Finding the right biaxial strain in the (001) plane for a chosen maximum zone-centre phonon frequency without LO shift in TaW (Cmmm)

The goal is a maximum zone-centre phonon frequency without LO shift of 188 cm⁻¹ for TaW (Cmmm), give or take 1 cm⁻¹. The question is what biaxial strain in the (001) plane gets there. We use rev-vdW-DF2 calculations in CP2K to find out. Runs were possible at a fixed set of settings only. These were -1.2, 0, +1.2 and +2.4 %.

The first run is at 0 %. It gives 196 cm⁻¹.

The result is above the target. We need a second point to learn the direction. At −1.2 %, we get 199 cm⁻¹.

A linear estimate from the last two results points to about +3.2 %. We run the closest setting, +2.4 %, and get 187 cm⁻¹.

The value is within the tolerance. No further runs are needed.